Finding the biaxial strain in the (001) plane at which W2Mo2SeS7 (Pm) reaches a given minimum direct gap

I looked for the biaxial strain in the (001) plane at which the minimum direct gap of W2Mo2SeS7 (Pm) comes to 1.438 eV, within 0.005 eV, using r2SCAN+D3(BJ) in VASP. Settings other than -2.4, -1.6, -0.8 and 0 % cannot be run.

I started at 0 %, which gives 1.530 eV. With the first run at the limit of the range giving a value that was too high, every remaining setting lies on one side of it. Next in line was −1.6 %, which gave 1.485 eV. The value moved toward the target but did not reach it. At −2.4 %, further along, it is 1.439 eV. That is close enough to 1.438 eV, so no further runs are needed.